Target: effective hole mass of 0.929 mₑ ± 0.010 mₑ among 13 crystals that contain tungsten. Candidates are calculated one by one with r2SCAN+D3(BJ) in VASP 6.6.1. From earlier calculations, the band gap of each candidate is known:

```
candidate	structure	band gap (eV)
W3Se5S	Cm	1.091
W3MoTe2SeS5	Pm	0.816
WTeSe	P6_3mc	0.933
WMoSe4	C2/m	1.030
W2Mo2Te5S3	Pm	0.751
W2TeS3	Pmc2_1	0.989
WMo2Se3S3	Cm	1.059
W2SeS3	Cm	1.107
WMoSe3S	Cm	0.985
WSe2	P6_3/mmc	1.112
W3MoTe2Se6	Pm	0.879
WMoSe3S	Pm	0.971
W5Se4S6	Cm	1.131
```

Earlier results for crystals that contain tungsten show that those with a larger band gap mostly have a smaller effective hole mass. This guides the choice of the next candidate.

Run 1, WMoSe3S (Pm): 0.847 mₑ.

Too low, so a crystal with a smaller band gap is next: WTeSe (band gap 0.933 eV). It gives 0.931 mₑ.

This crystal meets the target within the tolerance. The search stops here.